The question is at which biaxial strain in the (001) plane the volume per atom of KLiTe (P4/nmm) reaches 30.678 Å³, within 0.060 Å³. I answered it with SevenNet-l3i5 calculations in SevenNet. For reference, the setup only allows runs at -2, -1, 0, +1 and +2 %.

I started at 0 % and got 30.418 Å³. As the value is too low and stretching a crystal usually gives it more volume, the search shifts to +2 %. That run gave 31.008 Å³. From the last two runs, a linear estimate gives about +0.9 %. The next run is at +1 %, the closest setting available, and it gives 30.703 Å³. +1 % does it, with 30.703 Å³. The target of 30.678 Å³ was reached in three runs.